## Finding the right effective hole mass among crystals that contain strontium

Here the search runs over 9 crystals that contain strontium: the aim is an effective hole mass of 0.64 mₑ, within 0.03 mₑ, and each candidate is calculated on its own with PBE in VASP. Earlier calculations already give the band gap of each candidate, as the table below shows.

| candidate | band gap (eV) |
|---|---|
| Sr2TiSnO6 (P4/m) | 2.364 |
| SrCN2 (R-3m) | 3.204 |
| SrZnS2 (R-3m) | 1.945 |
| Sr2InSbN4 (C2/m) | 0.442 |
| Sr2ZrHfO6 (P4/m) | 3.438 |
| Sr2YInTe5 (Cmc2_1) | 0.850 |
| Sr2Zr2Se5O (Amm2) | 0.357 |
| Sr2SO (R-3m) | 2.455 |
| BaSrSO (R3m) | 2.223 |

For crystals that contain strontium, past results indicate that the band gap and the effective hole mass tend to rise together. A larger band gap therefore points to a larger effective hole mass, which informs the next choice. First up is SrZnS2: its effective hole mass comes out at 0.46 mₑ. Too low, so we turn to a larger band gap, choosing Sr2SO (2.455 eV), which gives 0.64 mₑ. With that result, the search has found its crystal, after two runs.